Calculations with rVV10 in VASP 6.6.1 were used to establish at which pressure the density of H2C6S2I2O (P-1) comes to 3.60 g/cm³, with a tolerance of 0.04 g/cm³. Of all conceivable settings, runs are possible only at 0, 2, 4 and 8 GPa.

The first setting tested was 0 GPa, giving 3.13 g/cm³. As the result is too low and pressure raises the density, the search was moved accordingly. With 4 GPa, 3.61 g/cm³ was obtained. This lies within the tolerance, and the search was completed.